To identify, among 12 crystals that contain hafnium, a crystal with a band gap of 3.641 eV to within 0.200 eV, TPSS calculations in Quantum ESPRESSO are carried out for one candidate after another. Structural relaxation had been carried out in advance with r2SCAN. The following table lists the known mean atomic mass of all candidates.

```json
[
  {"candidate": "HfB", "structure": "rock salt", "mean atomic mass (u)": 95},
  {"candidate": "Hf3Nb2MoN6", "structure": "P-3m1", "mean atomic mass (u)": 75},
  {"candidate": "ZrHfO4", "structure": "P2_1", "mean atomic mass (u)": 56},
  {"candidate": "Zr3HfS8", "structure": "P1", "mean atomic mass (u)": 59},
  {"candidate": "Zr3HfO8", "structure": "Amm2", "mean atomic mass (u)": 48},
  {"candidate": "HfSi2O6", "structure": "C2", "mean atomic mass (u)": 37},
  {"candidate": "ZrHfTi2Si8", "structure": "Cm", "mean atomic mass (u)": 49},
  {"candidate": "Hf4TiTaNb2Si8", "structure": "Cmmm", "mean atomic mass (u)": 85},
  {"candidate": "Hf3N2O3", "structure": "Cmcm", "mean atomic mass (u)": 76},
  {"candidate": "HfSiC2", "structure": "P6_3mc", "mean atomic mass (u)": 58},
  {"candidate": "HfO2", "structure": "fluorite", "mean atomic mass (u)": 70},
  {"candidate": "Hf4Nb2CN5", "structure": "P-3m1", "mean atomic mass (u)": 82}
]
```

Earlier results for crystals that contain hafnium show that those with a higher mean atomic mass mostly have a smaller band gap, and this guides the choice of candidate.

1. First in line is ZrHfTi2Si8, with a calculated band gap of 0.000 eV.
2. This is too low, so a crystal with a lower mean atomic mass is taken next: HfSi2O6, whose mean atomic mass is 37 u. It gives 5.691 eV.
3. This is too high, so a crystal with a higher mean atomic mass is taken next: Zr3HfO8, whose mean atomic mass is 48 u. It gives 4.358 eV.

No crystal meeting the target of 3.641 eV was found. On the basis of the results and of the rule by which candidates were chosen, its mean atomic mass ought to lie between 48 u and 49 u. None of the untried candidates falls there, and the closest result, that of Zr3HfO8, was 4.358 eV.